We look for the pressure at which the minimum direct gap of Mg2Sn (antifluorite) reaches 2.145 eV within 0.030 eV, and answer this with r2SCAN calculations in VASP. Only the settings 0, 1.5, 3, 4.5 and 6 GPa are open to calculation.

A first calculation at 0 GPa gives 2.017 eV. A first result below the target at the outermost setting leaves only one direction open. The search therefore turns to 3 GPa and finds 2.288 eV.

From a linear estimate through the last two runs, the target lies at about 1.4 GPa. The closest setting we can use is 1.5 GPa, which gives 2.159 eV. The run at 1.5 GPa gives 2.159 eV, which meets the target of 2.145 eV. The search takes three runs.